### Minimum direct gap of SiGe (Pmma) as a function of thickness of a hydrogen-capped film with (001) faces

Calculations with HSEsol in VASP were used to determine the thickness of a hydrogen-capped film with (001) faces at which the minimum direct gap of SiGe (Pmma) reaches 1.287 eV, within 0.050 eV. The structures used here were obtained beforehand by relaxation with PBEsol. No settings other than 5.5, 11.1, 16.6 and 22.2 Å were considered in the calculations.

At 16.6 Å, the first run yields 1.417 eV. The value is too high. Since one run does not show which way to go, a second run is made at 22.2 Å. It gives 1.281 eV. This value lies within the tolerance, so the search was concluded after two runs.